The task is to find, among 11 crystals with the cubic Laves structure, one with an elastic constant C44 of 75 GPa, within 2 GPa. Candidates are calculated one by one with PBEsol in GPAW 26.7.0. Earlier calculations give the mean nearest-neighbour distance of each candidate:

| candidate | mean nearest-neighbour distance (Å) |
|---|---|
| TiZn2 | 2.63 |
| LaAl2 | 3.02 |
| SrAl2 | 3.07 |
| Au2Bi | 2.98 |
| CaAl2 | 2.97 |
| BaAl2 | 3.15 |
| ZrCd2 | 2.94 |
| YNi2 | 2.64 |
| HfNi2 | 2.56 |
| MgRu2 | 2.69 |
| BaPt2 | 2.96 |

Earlier results for crystals with the cubic Laves structure show a trend. Those with a larger mean nearest-neighbour distance mostly have a lower elastic constant C44. This guides the choice.

For BaPt2, the first candidate, the calculation gives 53 GPa.

The last result is too low. So a crystal with a smaller mean nearest-neighbour distance is next: MgRu2, with 2.69 Å. It gives 66 GPa.

Too low. Next comes a crystal with a smaller mean nearest-neighbour distance, TiZn2 (2.63 Å). Result: 74 GPa.

This is the crystal that was sought.